It is asked which of 9 crystals that contain oxygen has a mean nearest-neighbour distance of 1.846 Å, within 0.020 Å. The mean nearest-neighbour distance is calculated with PBE in VASP for one candidate at a time. The table below lists the known mean atomic mass of each candidate.

```
candidate          mean atomic mass (u)
Mg2ZnO3 (Cmc2_1)                   27.0
Sn4O5 (I4/m)                       61.6
Sr2ScNbO6 (Pmm2)                   40.9
Si2GeSnO8 (Cmmm)                   31.3
Y2TiCuO6 (P2_1/m)                  38.5
Ba2PbBiO6 (C2/m)                   78.7
Zn2Hg2PbO5 (C2/m)                  81.9
MgZnSn2O6 (Cm)                     42.3
TiSiN2O (Cm)                       24.0
```

The selection makes use of the observation, from earlier results for crystals that contain oxygen, that a higher mean atomic mass is mostly accompanied by a larger mean nearest-neighbour distance.

The calculation is first performed for Y2TiCuO6, yielding a mean nearest-neighbour distance of 2.024 Å. To lower the result, a crystal with a lower mean atomic mass is required, and TiSiN2O, with 24.0 u, is selected. It gives 1.731 Å. A straight line through the last two results places the target at a mean atomic mass of about 29.7 u. Of the candidates left, Si2GeSnO8 comes nearest, with 31.3 u, and it gives 1.840 Å. The target of 1.846 Å is met within the tolerance, and the search among the crystals ends here.